## Dependence of the density of Zr3Pd5 (P4/mmm) on strain along [110] under uniaxial stress

For Zr3Pd5 (P4/mmm), the strain along [110] under uniaxial stress that gives a density of 9.713 g/cm³ within 0.007 g/cm³ is determined with PBEsol, using VASP. The available settings are limited to 0, +0.75, +1.5 and +2.25 %.

A value of 9.762 g/cm³ results from the initial run at 0 %. The value obtained so far is too high. Since stretching a crystal usually lowers its density, +1.5 % was run next, and 9.691 g/cm³ was obtained. A straight-line estimate through the last two points gives about +1.04 %. The nearest available setting is +0.75 %, and it yields 9.726 g/cm³. No setting gives a result within the tolerance. The target of 9.713 g/cm³ lies between the results for the neighbouring settings +0.75 % and +1.5 %, but neither is close enough. The closest is +0.75 %, with 9.726 g/cm³. A straight line between the two results reaches 9.713 g/cm³ at about +1.03 %.